At which biaxial strain in the (001) plane does Cs2Pb2Br3Cl3 (P-4m2) have a band gap of 1.61 eV, within 0.01 eV? Calculations with optB88-vdW in CP2K provide the answer. The crystal structures used here had been relaxed beforehand with PBEsol. We cannot choose the setting freely, because runs are possible only at -1, 0, +1 and +2 %.

At +2 %, the starting point, the result is 1.81 eV. Since the first run, made at the end of the range, gave a value that was too high, every setting that could lower it lies on the same side. We take +1 % next and find 1.77 eV.

The last step went the right way but not far enough, so the next run is at 0 %, further on. It gives 1.73 eV. The change was in the right direction, yet too small. Going further, to -1 %, gives 1.61 eV. Since this lies within the tolerance, no further runs are needed. In total the search took four runs.